Finding the pressure that gives Si2Ge2SnC (P3m1) the wanted volume per atom

Using r2SCAN in VASP 6.6.1, we look for the pressure at which the volume per atom of Si2Ge2SnC (P3m1) equals 17.107 Å³ to within 0.100 Å³. Keep in mind that calculations are available only at 0, 5, 10 and 15 GPa, so the answer has to be one of these settings.

The first run, at 5 GPa, gives 18.575 Å³.

So far the result is too high. Recall that pressure lowers the volume per atom. Following that, we try 15 GPa next and obtain 17.137 Å³. The result lies within the tolerance, and we are done.